The goal is the strain along [010] under uniaxial stress at which WMo3S8 (Cm) has a minimum direct gap of 1.409 eV, to within 0.020 eV. Each run uses r2SCAN+rVV10 in VASP 6.6.1. Before these calculations, each structure was relaxed with PBE+D3(BJ). The choice of setting is limited to -2, -1, 0, +1 and +2 %.

We start at 0 % and get 1.527 eV.
The result lies above the target. Which way to move is not yet clear, so a second run follows at -1 %. It gives 1.641 eV.
By a linear estimate, the target lies at about +1.0 %. The closest available setting is +1 %, and it gives 1.420 eV.
The target is 1.409 eV, and this result lies within the tolerance. We stop here.